The task is to find, among 8 films with (11-20) faces that contain chlorine, one whose ionisation energy is 1.92 eV, within 0.20 eV. Candidates are calculated one after another with PBEsol in SIESTA 5.4.2.

From earlier calculations, the band gap of each candidate is already known:

```
candidate           crystal structure   film  band gap (eV)
Na2HCl(11-20)                    R-3m  5.6 Å           3.07
Cs2TiPCl(11-20)                 P-6m2  6.4 Å           0.17
Li4BrCl3(11-20)                  R-3m  3.7 Å           5.19
Cs2TiBr3Cl3(11-20)                R3m  3.7 Å           1.95
CuAgBrCl(11-20)                  P3m1  7.9 Å           1.36
Ca2NCl(11-20)                   P-3m1  3.6 Å           1.34
RbBa2PCl2(11-20)                P-6m2  6.7 Å           0.56
Cs3BrCl2(11-20)                 P-3m1  9.9 Å           4.37
```

The choice is guided by earlier results for films with (11-20) faces that contain chlorine, where a larger band gap mostly went along with a higher ionisation energy.

We start with Na2HCl(11-20). Its ionisation energy comes out as 4.29 eV. The last value is too high. A smaller band gap points to Ca2NCl(11-20), at 1.34 eV, which gives 2.03 eV. At 2.03 eV, the result for Ca2NCl(11-20) meets the target of 1.92 eV. In total we needed two runs.